**Adjusting pressure to reach a chosen electron mean free path at 300 K in Ru (hcp)**

Task: find the pressure at which the electron mean free path at 300 K of Ru (hcp) reached 9.91 nm, within 0.08 nm. Calculations were run with PBEsol in the unnamed plane-wave code. Runs were possible only at 0, 4, 8, 12 and 16 GPa.

A first calculation at 4 GPa gave 9.47 nm.
Since the value was too low and one run gave no direction, the next run was placed at 0 GPa. Result: 9.05 nm.
Fitting a straight line to the last two runs gave about 8.2 GPa. The closest setting on hand, 8 GPa, was run next and gave 9.87 nm.
That met the target within the tolerance. The search was closed after three runs.

All runs described above are listed below in the order they were made.

```
pressure (GPa)  electron mean free path at 300 K (nm)
4                                                9.47
0                                                9.05
8                                                9.87
```